# Selection from crystals of space group P3m1 by volume per atom

Using WC in GPAW 26.7.0, we calculate the volume per atom of 10 crystals of space group P3m1 in sequence until one reaches 10.53 Å³ within 0.70 Å³. The mean atomic mass of each candidate is already known and listed below.

<table>
<tr><th>candidate</th><th>mean atomic mass (u)</th></tr>
<tr><td>Al3SbAs2</td><td>59</td></tr>
<tr><td>MgCd2Se3</td><td>81</td></tr>
<tr><td>SiC</td><td>20</td></tr>
<tr><td>MgZnO2</td><td>30</td></tr>
<tr><td>In3SbAs2</td><td>103</td></tr>
<tr><td>Ga3SbAs2</td><td>80</td></tr>
<tr><td>AgGaS2</td><td>60</td></tr>
<tr><td>Hg2TeSe</td><td>152</td></tr>
<tr><td>AlWC2</td><td>59</td></tr>
<tr><td>Al2GaSb3</td><td>81</td></tr>
</table>

Prior data on crystals of space group P3m1 link a higher mean atomic mass with a larger volume per atom in most cases. This relation directs the search.

The first candidate is Ga3SbAs2, with a volume per atom of 24.86 Å³. This is too high, so a crystal with a lower mean atomic mass follows: SiC, with 20 u. It gives 10.50 Å³. No further candidates need to be examined, since this crystal meets the tolerance.